Calculations with r2SCAN, carried out in VASP, are used to find the pressure that brings the volume per atom of RuS2 (Pa-3) to 14.9 Å³, within 0.1 Å³. Of all possible settings, only 0, 3, 6 and 9 GPa are covered by calculations.

At 6 GPa, the starting point, the result is 14.4 Å³. It is known that pressure lowers the volume per atom. With the current value too low, the next run uses 3 GPa and yields 14.6 Å³. A straight line through the last two runs reaches the target at about -1.5 GPa. The nearest available setting is 0 GPa, which gives 14.9 Å³. The search is complete after three runs, since the result lies within the tolerance.